### Screening of crystals of three elements for a target formation energy

Among 16 crystals of three elements, a crystal with a formation energy of -2.89 eV/atom, within 0.10 eV/atom, was sought. The formation energy was calculated for one candidate at a time with r2SCAN in the unnamed plane-wave code. For each candidate, the mean nearest-neighbour distance is available from earlier calculations and is given in the following table.

<table>
<tr><th>candidate</th><th>mean nearest-neighbour distance (Å)</th></tr>
<tr><td>Li5In3O4 (P2)</td><td>1.8763</td></tr>
<tr><td>Si4PbC5 (R3m)</td><td>1.9041</td></tr>
<tr><td>MgNi2Sn (Heusler)</td><td>2.6459</td></tr>
<tr><td>ZrTa3C4 (P2_1/m)</td><td>2.2296</td></tr>
<tr><td>HfTiSi4 (F222)</td><td>2.5796</td></tr>
<tr><td>TiWN2 (P-6m2)</td><td>2.1470</td></tr>
<tr><td>ZrTi3O8 (Cmmm)</td><td>1.9656</td></tr>
<tr><td>AlWC2 (P-6m2)</td><td>2.0248</td></tr>
<tr><td>NiCu2Ag (P4/mmm)</td><td>2.5961</td></tr>
<tr><td>WMoO6 (Pmma)</td><td>1.8960</td></tr>
<tr><td>LaRh3B2 (P6/mmm)</td><td>2.3826</td></tr>
<tr><td>Sr2TiO4 (I4/mmm)</td><td>2.1087</td></tr>
<tr><td>Li2PbO2 (P2_12_12_1)</td><td>1.9748</td></tr>
<tr><td>Si2N2O (Cmc2_1)</td><td>1.6631</td></tr>
<tr><td>TaNb4Mo5 (P4/mmm)</td><td>2.7859</td></tr>
<tr><td>YAl2N3 (Cmcm)</td><td>1.9839</td></tr>
</table>

Among crystals of three elements, a larger mean nearest-neighbour distance has mostly gone with a higher formation energy in earlier results, and the selection was made accordingly.

For Sr2TiO4, the first candidate, the calculated formation energy is -3.35 eV/atom. This is below the target, so a crystal with a larger mean nearest-neighbour distance was chosen next: ZrTa3C4, whose mean nearest-neighbour distance is 2.2296 Å. It gives -0.85 eV/atom. A straight line through the last two points reaches the target at a mean nearest-neighbour distance of about 2.1309 Å. Among the candidates not yet calculated, TiWN2 (2.1470 Å) is closest and yields -1.16 eV/atom. The search ended without a match. From the results obtained and the selection rule, the target crystal is expected to have a mean nearest-neighbour distance between 2.1087 Å and 2.1470 Å, but none of the untried candidates falls in this interval. The closest value was obtained for Sr2TiO4, at -3.35 eV/atom.